**Finding the pressure for a target mean nearest-neighbour distance in Cr2GaCo (Heusler)**

This search concerns Cr2GaCo (Heusler) and its mean nearest-neighbour distance. The target is 2.543 Å, with a tolerance of 0.002 Å. The setting to vary is the pressure, and the runs use PBE in Quantum ESPRESSO. Runs can be carried out at 0, 1.5, 3, 4.5 and 6 GPa and at no other settings.

At 0 GPa, the first run gives 2.559 Å.

The last value was too high. It is known that pressure usually brings the atoms closer together. We therefore try 1.5 GPa. With this setting the result is 2.551 Å.

A straight line through the two latest runs suggests about 3.0 GPa. The run is made at 3 GPa, the closest available setting. It gives 2.543 Å.

This value is close enough to 2.543 Å. The search ends after three runs.